Among 9 films that contain rubidium, which has an ionisation energy of 3.97 eV, within 0.10 eV? To find out, we calculated the ionisation energy of one candidate at a time with HSE06@PBE in GPAW. The geometries entering these calculations come from a prior relaxation with PBEsol. The table below gives the band gap for each candidate, as obtained in earlier calculations.

```
candidate	crystal structure	film	band gap (eV)
CsRbSe(100)	P4/nmm	8.6 Å	2.25
Rb4PdPtC4(010)	C2/m	8.0 Å	1.62
RbLiS(100)	P4/nmm	13.1 Å	3.21
RbHgSe(001)	–	7 Å, Rb at the surface	1.53
RbBSe3(010)	P2_1/c	12.3 Å	2.63
RbKCl2(110)	–	9 Å, Rb at the surface	5.61
RbC2N3(010)	Pbcm	9.8 Å	5.57
RbK2Cl3(110)	I4/mmm	9.5 Å	6.15
RbSrCO3F(11-20)	–	8 Å, O at the surface	5.23
```

For films that contain rubidium, earlier results indicate that the ionisation energy is mostly higher where the band gap is larger. The choice of candidates follows this trend. The first candidate is RbC2N3(010), whose ionisation energy comes out as 6.96 eV. Since the result is too high, we moved to a smaller band gap and calculated CsRbSe(100) (2.25 eV), obtaining 3.85 eV. The linear estimate based on the last two results is a band gap of about 2.38 eV. We therefore calculated RbBSe3(010), whose band gap of 2.63 eV is the closest among those left, and obtained 4.37 eV. Taken together, the results so far and the rule that guided the search place the wanted crystal at a band gap between 2.25 eV and 2.63 eV. None of the candidates not yet computed falls within this interval, so the search ends here. The closest result was obtained for CsRbSe(100), at 3.85 eV.